## Matching a set transverse speed of sound: survey of crystals of space group Pc

Which of 9 crystals of space group Pc has a transverse speed of sound of 3.393 km/s, within 0.060 km/s? Candidates are calculated one by one, using PET-OMAD-S in UPET. Earlier calculations give the following values of volume per atom for the candidates.

| candidate | volume per atom (Å³) |
|---|---|
| TaNbSb2 | 20.728 |
| Cd2Sn2AsP3 | 25.813 |
| AlGaSbAs | 25.652 |
| TaNbBi2 | 22.414 |
| VMo3C2 | 11.809 |
| TaNbP2 | 15.507 |
| GeSeS | 25.072 |
| Cd2Pb2TeSe2S | 25.916 |
| HfWO4 | 10.773 |

Earlier results for crystals of space group Pc show that those with a larger volume per atom mostly have a lower transverse speed of sound. This guides the choice of candidates.

The first candidate is Cd2Sn2AsP3, with a transverse speed of sound of 2.289 km/s.

This is below the target, so a crystal with a smaller volume per atom was chosen next: TaNbP2, whose volume per atom is 15.507 Å³. It gives 3.354 km/s.

This crystal meets the requirement, and no further candidates need checking.